**SiGe (wurtzite): determination of the thickness of a hydrogen-capped film with (10-10) faces required for a specified ionisation energy**

This memo sets out a search for the thickness of a hydrogen-capped film with (10-10) faces giving SiGe (wurtzite) an ionisation energy of 4.40 eV within 0.01 eV, using LDA calculations in SIESTA 5.4.2. Before these calculations, all structures had been relaxed using r2SCAN. The settings that can be calculated are 6.8, 10.2, 13.6 and 16.9 Å. Values in between cannot be run.

A first calculation at 16.9 Å yields 4.35 eV. The first result, taken at the end of the range, falls short of the target. That leaves settings on one side only, and 10.2 Å is tried next, giving 4.47 eV. The target lies between the results at 10.2 Å and 16.9 Å, so the next run was at 13.6 Å, between them. It gives 4.40 eV. This meets the target of 4.40 eV within tolerance. The search is complete after three runs.